### Finding the strain along [010] under uniaxial stress that gives NbAlO4 (C2/m) a chosen band gap

We want the strain along [010] under uniaxial stress that brings the band gap of NbAlO4 (C2/m) to 6.132 eV, to within 0.005 eV. Calculations with G0W0@HSE06 in VASP are used to find it. We did not relax the structures with the same method: that step was done with HSE06. Runs are limited to -0.75, 0, +0.75 and +1.5 %, and no other setting can be chosen.

The search begins with a run at 0 %, which gives 6.202 eV. Since the result is too high and a single point says nothing about the direction, we add a run at +1.5 %, which gives 6.134 eV. That is close enough to 6.132 eV to fall within the tolerance, and the search stops after two runs.